Calculations with r2SCAN in VASP 6.6.1 determine the pressure at which the mean nearest-neighbour distance of Y3NbO7 (Cmmm) comes to 2.073 Å, within 0.003 Å. The accessible settings are limited to 0, 5, 10 and 20 GPa.

A first run at 10 GPa yields 2.060 Å.

Because pressure usually brings the atoms closer together, a value that is too low calls for a move to 0 GPa. That setting gives 2.091 Å.

A linear estimate from the last two runs puts the target near 5.8 GPa. The closest setting available is 5 GPa, which gives 2.074 Å.

The target 2.073 Å is met within the tolerance, which ends the search after three runs.

The runs above are tabulated in the order made.

| pressure (GPa) | mean nearest-neighbour distance (Å) |
|---|---|
| 10 | 2.060 |
| 0 | 2.091 |
| 5 | 2.074 |